We want the biaxial strain in the (001) plane at which Rb2Ca2SbAs (P4mm) has a band gap of 2.026 eV. A deviation of up to 0.004 eV is acceptable. The calculations use r2SCAN in GPAW. Structure relaxation was done separately, with PBEsol. Only the settings 0, +0.5, +1 and +1.5 % are open to us.

At 0 %, the first run yields 2.052 eV. The first run used an extreme setting. Its value is too high. Only settings on one side remain. The next run uses +1 %. It gives 1.998 eV. Fitting a straight line to the last two runs gives about +0.48 %. So the next run is at +0.5 %. It gives 2.026 eV. At +0.5 % the result is 2.026 eV, close enough to 2.026 eV. We stop here, after three runs.